The goal is a strain normal to the plane of -1.1 % for CdHgS2 (R3m), within 0.2 %, by adjusting the biaxial strain in the (0001) plane. The runs below were done with PET-OMAD-S in UPET. Of all the settings one might want, only -2.4, -1.2, +1.2 and +2.4 % can actually be computed.

At -2.4 % the result is 2.3 %.

Here it helps to recall that a crystal that is stretched in a plane usually gets thinner across it. The value is currently too high, so the next run uses -1.2 % and gives 1.2 %.

From a straight line through the two most recent results, the target should be at about +1.3 %. The run at +1.2 %, as close as possible to that, gives -1.1 %.

That is within tolerance of the target, so the search stops here.